### Locating the strain along [100] under uniaxial stress at which YScAl2N4 (Pmm2) attains a target density

Calculations with LDA, performed in Quantum ESPRESSO, are used to determine the strain along [100] under uniaxial stress at which the density of YScAl2N4 (Pmm2) equals 4.917 g/cm³ to within 0.009 g/cm³. Within this study, a crystal can be evaluated at -4.5, -3, -1.5 and 0 % only.

A first calculation is made at -4.5 % and returns 4.991 g/cm³. The result up to this point is too high. Given that stretching a crystal usually lowers its density, the setting -1.5 % is examined next. It gives 4.899 g/cm³.

The results at -4.5 % and -1.5 % enclose the target. The intermediate setting -3 % is therefore tried, with the result 4.944 g/cm³. The settings -3 % and -1.5 % are neighbours, and the target of 4.917 g/cm³ lies between their results, but neither result is within the tolerance. The closer of the two is -1.5 %, with 4.899 g/cm³. A linear interpolation between them reaches the target at about -2.1 %.